## The magnetocrystalline anisotropy energy of GaFe3 (P6_3/mmc) as a function of biaxial strain in the (0001) plane

Using VASP with PBEsol, we search for the biaxial strain in the (0001) plane giving GaFe3 (P6_3/mmc) a magnetocrystalline anisotropy energy of -0.1699 meV/atom, within 0.0020 meV/atom. Only the settings -1.5, 0, +1.5 and +3 % are available for runs.

The first run, at 0 %, gives -0.1567 meV/atom.

Too high so far. To find the right direction, a second run at -1.5 % is made, giving -0.1316 meV/atom.

Since the value moved away, we try +1.5 % instead, which yields -0.1655 meV/atom.

The direction was right, so we push on to +3 %, which gives -0.1700 meV/atom.

This lies within the tolerance of the target, so the search ends after four runs.